The goal is the strain along [11-20] under uniaxial stress at which Ga2InN3 (P6_3mc) has a density of 6.348 g/cm³, to within 0.004 g/cm³. Each run uses r2SCAN in VASP 6.6.1. The available settings are 0, +1, +2 and +3 %. No others can be computed.

The first setting tried is +3 %. It yields 6.322 g/cm³. So far the result is too low. We know that stretching a crystal usually lowers its density. That points to +2 %, which gives 6.349 g/cm³.

This meets the target, 6.348 g/cm³, within the tolerance. The search took two runs. Between the runs, interpolation gives about +2.04 % for exactly 6.348 g/cm³.